The task is to find the biaxial strain in the (0001) plane that brings the bulk modulus of AlBAs2 (R3m) to 86.58 GPa, within 0.70 GPa. Each run is a PBEsol calculation in Quantum ESPRESSO 7.5. Only the settings -0.8, 0, +0.8 and +1.6 % are open to us.

The starting point is +1.6 %. There the value is 81.85 GPa.
The first run used an extreme setting. Its value is too low. Only settings on one side remain. The next run uses 0 %. It gives 90.55 GPa.
Draw a straight line through the last two results. It meets the target near +0.73 %. We run the nearest setting, +0.8 %, and get 86.12 GPa.
The result is close enough to 86.58 GPa. The search is complete after three runs.